### Target maximum zone-centre phonon frequency without LO shift in crystals that contain indium

Goal: find one of 9 crystals that contain indium with a maximum zone-centre phonon frequency without LO shift of 327.4 cm⁻¹, within 20.0 cm⁻¹. Candidates are calculated one by one with PET-MAD-S 1.6 in UPET 0.3.1.

Below is the bulk modulus for each candidate. These values come from earlier calculations.

| candidate | structure | bulk modulus (GPa) |
|---|---|---|
| Sc3AlIn2N6 | C2/m | 199.36 |
| KIn2TlC2 | P-6m2 | 48.83 |
| Ga3InAs4 | P-43m | 60.08 |
| In4Sb3P | P-4m2 | 47.55 |
| InBSbAs | Pm | 69.62 |
| InSi2SbO8 | I-4m2 | 203.87 |
| InBBiAs | R3m | 59.14 |
| AlGa3In2N6 | P31m | 173.15 |
| ScAl2In3N6 | P31m | 162.58 |

For crystals that contain indium, earlier results link the two properties. Those with a higher bulk modulus mostly have a higher maximum zone-centre phonon frequency without LO shift. The next candidate is chosen on this basis.

We start with InBSbAs. It gives 542.0 cm⁻¹.

Too high. We pick a candidate with a lower bulk modulus, In4Sb3P (47.55 GPa). The result is 274.2 cm⁻¹.

Linear estimate: a bulk modulus of about 51.93 GPa. Nearest remaining candidate: KIn2TlC2 (48.83 GPa). Result: 505.3 cm⁻¹.

The search ends without a match. Based on the results so far and the search rule, the wanted crystal should have a bulk modulus between 47.55 GPa and 48.83 GPa. No untried candidate has a bulk modulus in that range. The closest result was for In4Sb3P, with 274.2 cm⁻¹.